# Matching the mean nearest-neighbour distance of TiMoN2 (P-6m2) to a target by changing the pressure

At which pressure does the mean nearest-neighbour distance of TiMoN2 (P-6m2) reach 2.1379 Å, within 0.0008 Å? We answer this with r2SCAN calculations in VASP. The available settings are 0, 3, 6 and 9 GPa. No other settings can be run.

We start at 0 GPa. The result is 2.1495 Å.

The value so far is too high. Since pressure usually brings the atoms closer together, the next setting is 6 GPa. It gives 2.1383 Å.

This is within the tolerance, so the search ends.